At which pressure does the band gap of ZnSiP2 (chalcopyrite) reach 0.97 eV, within 0.03 eV? Calculations with PBEsol in the unnamed plane-wave code answer this. Results can be obtained at -2, -1, 0, 0.9, 2.1, 4.5, 9, 15, 22.5 and 30 GPa only.

The first run is at 0 GPa and gives 1.16 eV.
This is too high. One run does not show which way to go, so a second run follows at 15 GPa. It gives 0.84 eV.
By a straight line through the last two results, the target lies at about 8.91 GPa. The nearest setting available is 9 GPa. There the result is 0.96 eV.
The result is close enough to the target. No further runs are needed.